Here the aim is to find, among 14 crystals that contain niobium, one with a volume per atom of 13.102 Å³, within 0.300 Å³. The calculations use PET-OMat-S in UPET and cover one candidate at a time. The following table gives the mean atomic mass of every candidate. This property is known in advance.

| candidate | mean atomic mass (u) |
|---|---|
| NbV4MoC6 (P-6m2) | 38.72 |
| NbW8 (I4/mmm) | 173.74 |
| NbNO (I4_1md) | 40.97 |
| Nb3VN4 (P-6m2) | 48.21 |
| Nb2Cr3Mo (R-3m) | 72.96 |
| ZrNb3C2 (Cm) | 65.66 |
| NbSi2 (Fddd) | 49.69 |
| TaNb3Sb2As2 (Cm) | 106.63 |
| NbWO5 (I4mm) | 50.96 |
| NbSi2 (P6_422) | 49.69 |
| TiNb3N4 (Pmm2) | 47.83 |
| HfTiNbRuN4 (P2/m) | 59.55 |
| Nb2W2CN (P4mm) | 96.58 |
| NbW (Imma) | 138.37 |

The choice is guided by earlier results. For crystals that contain niobium, those with a higher mean atomic mass mostly show a larger volume per atom.

TaNb3Sb2As2 is the first candidate. Its volume per atom is 19.649 Å³. The value is too high. So the search moves to a lower mean atomic mass. The next candidate is NbV4MoC6 (38.72 u), which gives 9.837 Å³. A straight line through the last two results puts the target at a mean atomic mass of about 61.32 u. Of the candidates left, HfTiNbRuN4 comes nearest, at 59.55 u. It gives 10.616 Å³. This lies below the target. A crystal with a higher mean atomic mass is tried next: Nb2W2CN, at 96.58 u. The result is 13.013 Å³. The value is close enough to 13.102 Å³. This crystal is therefore the answer.